In this example we search 12 films with (100) faces for one with a work function of 5.01 eV, within 0.05 eV. Each candidate's work function is calculated in turn with PBE in Quantum ESPRESSO 7.5.

From earlier calculations we already know the mean nearest-neighbour distance of each candidate:

```
candidate       crystal structure    film  mean nearest-neighbour distance (Å)
TiAl4Mo(100)                 P2/m  18.3 Å                                 2.67
K5Ca2Bi3(100)              I4/mmm   8.5 Å                                 3.45
BaNiCuAs2(100)              I-4m2   4.2 Å                                 2.49
AlCu2IN2(100)               I-4m2   5.7 Å                                 2.08
FeCoB2(100)                Pmn2_1   9.0 Å                                 1.93
TiRuO4(100)                  Cmmm   6.5 Å                                 1.89
Zr2SiPb(100)               Pmn2_1   6.0 Å                                 2.79
PdPtSiGe(100)              Pmn2_1   3.6 Å                                 2.44
WP(100)                      Pnma   8.6 Å                                 2.45
NiPtGe2(100)               Pmn2_1   5.5 Å                                 2.40
MnCoAs2(100)               Pmn2_1   5.2 Å                                 2.34
ZrTe(100)                    Pnma  11.1 Å                                 2.92
```

Among films with (100) faces, a larger mean nearest-neighbour distance has mostly gone with a smaller work function in earlier results, and this helps us decide what to try next.

Our first calculation is for K5Ca2Bi3(100), and it gives 2.52 eV. We are below the target, so we go to AlCu2IN2(100), whose mean nearest-neighbour distance is smaller at 2.08 Å. This gives 5.02 eV. This lies within the tolerance, so we have found our crystal after two runs.